# Target volume per atom for LuN (rock salt) through adjustment of the biaxial strain in the (001) plane

This section describes a search: at which biaxial strain in the (001) plane does the volume per atom of LuN (rock salt) come to 13.3 Å³, within 0.1 Å³? The calculations were done with PBEsol, using VASP. For this question the available settings are -0.8, 0, +0.8 and +1.6 %. Intermediate values cannot be run.

The first run, at 0 %, gives 13.0 Å³. The result so far is too low, and stretching a crystal usually gives it more volume. On that basis the search continues with +0.8 %, which returns 13.1 Å³. The result moved toward the target without reaching it. Going further, to +1.6 %, gives 13.3 Å³. The search stops at +1.6 %, where the result of 13.3 Å³ meets the target. It took three runs in all.

For reference, every run is collected in the following table in the order it was carried out.

```
strain (%),volume per atom (Å³)
0,13.0
0.8,13.1
1.6,13.3
```